For BN (Fmm2), find the biaxial strain in the (010) plane that gives a minimum direct gap of 3.677 eV, to within 0.020 eV. You compute each setting with GFN1-xTB in tblite. For this task, you pick your runs from -2.4, -1.2, 0, +1.2 and +2.4 % and from nothing else.

Run one uses +1.2 % and returns 3.762 eV. That is too high, and one run does not show which way to go, so the second run uses −1.2 %. It gives 3.948 eV. From a linear estimate, the target lies at about +2.3 %. You run the nearest setting, +2.4 %, which gives 3.670 eV. With this result the search is complete.

The following table gathers the runs described above, in the order in which they ran.

| strain (%) | minimum direct gap (eV) |
|---|---|
| 1.2 | 3.762 |
| −1.2 | 3.948 |
| 2.4 | 3.670 |